The question here is at which biaxial strain in its plane the maximum zone-centre phonon frequency without LO shift of Sb2Te3 (single layer) reaches 173.40 cm⁻¹, within 0.80 cm⁻¹. We answer it with PBE calculations in the unnamed plane-wave code. Keep in mind that runs are possible only at -2, -1, 0, +1 and +2 %, and at no other setting.

First we try 0 %. The result is 168.81 cm⁻¹. That falls short of the target. Since one run can't show the direction, we also try +2 %, which gives 161.26 cm⁻¹.

From the last two runs, a linear estimate says about −1.2 %. We go to −1 %, as close as we can get, and the result is 172.93 cm⁻¹. This is close enough to 173.40 cm⁻¹, and we can stop after three runs.

For reference, the table collects all of those runs in sequence.

\begin{tabular}{lr}
\hline
strain (\%) & max. phonon at Γ, no LO shift (cm⁻¹) \\
\hline
0 & 168.81 \\
2 & 161.26 \\
-1 & 172.93 \\
\hline
\end{tabular}